Finding the thickness of a film with (0001) faces that gives AlGaO3 (R-3) the right electron affinity

At what thickness of a film with (0001) faces does AlGaO3 (R-3) arrive at an electron affinity of 3.242 eV, give or take 0.004 eV? The search below answers this with PBE+D4 calculations in CP2K. The geometry of each crystal came from an earlier relaxation with PBE, a method other than the one used for the values here. Because runs can only be performed at 4.5, 8.9, 13.4 and 17.9 Å, the question comes down to choosing among these settings.

The first run, at 13.4 Å, gives 3.205 eV. This result is below the target, and one run alone cannot show which way the setting should move, so the next run is made at 4.5 Å, giving 3.277 eV.

With the target caught between 4.5 Å and 13.4 Å, a run at 8.9 Å is the natural next step. It yields 3.243 eV. This result is close enough to the target of 3.242 eV, and the search stops.